Aim: to find the biaxial strain in the (0001) plane at which the effective hole mass of NaLiNb2O6 (R3) reaches 2.375 mₑ, within 0.030 mₑ. Method: PBEsol calculations in VASP. Calculations can be carried out at the following settings only: -2, -1, 0, +1 and +2 %.

Run 1, at 0 %, gives 2.544 mₑ. The value exceeds the target, and one run does not show which way to go, so -1 % is tried next. It gives 2.431 mₑ. Not far enough yet. The next setting, -2 %, lies further in the same direction and returns 2.366 mₑ. This meets the target of 2.375 mₑ within the tolerance, and the search stops here.